# How the biaxial strain in the (0001) plane can be chosen to give Al2GaN3 (P-3m1) a required band gap

Our question concerns Al2GaN3 (P-3m1): for which biaxial strain in the (0001) plane is its band gap equal to 1.98 eV, within a tolerance of 0.02 eV? We answer it by calculation, using Quantum ESPRESSO with PBE. In the present case, a calculation can be run at -1.2, 0, +1.2 and +2.4 % only.

We begin at 0 % and obtain 2.10 eV. So far the result is too high. To find out which direction lowers it, we try +1.2 % and obtain 1.97 eV. Since this value is close enough to the target of 1.98 eV, the search is complete. It took two runs.